Which of 9 crystals that contain aluminium has a minimum direct gap of 2.6 eV, within 0.1 eV? The minimum direct gap is calculated with vdW-DF-cx in VASP 6.6.1, one candidate at a time. Structure relaxation was done separately, with PBE, ahead of the calculations reported here. The table below gives the known mean atomic mass of each candidate.

```json
[
  {"candidate": "Al2GaSbN2", "structure": "P2_1", "mean atomic mass (u)": 45.58},
  {"candidate": "AlGa2As3", "structure": "Imm2", "mean atomic mass (u)": 65.20},
  {"candidate": "AlIn2BN4", "structure": "I-42m", "mean atomic mass (u)": 40.43},
  {"candidate": "Al2GaPN2", "structure": "P2_1", "mean atomic mass (u)": 30.45},
  {"candidate": "Al5As2P3", "structure": "Imm2", "mean atomic mass (u)": 37.77},
  {"candidate": "AlGaIn2N4", "structure": "I-42m", "mean atomic mass (u)": 47.80},
  {"candidate": "AlIn2P3", "structure": "P3m1", "mean atomic mass (u)": 58.26},
  {"candidate": "Al2GaAsN2", "structure": "P2_1", "mean atomic mass (u)": 37.77},
  {"candidate": "YAlIn2N4", "structure": "I-42m", "mean atomic mass (u)": 50.19}
]
```

Among crystals that contain aluminium, a higher mean atomic mass has mostly gone with a smaller minimum direct gap in earlier results. That is used here to pick candidates.

Candidate one is Al2GaAsN2, and it gives 2.0 eV.

Too low, so the next pick has a lower mean atomic mass. That is Al2GaPN2, at 30.45 u, and it comes out at 2.6 eV.

This crystal fits the target, and the search ends here.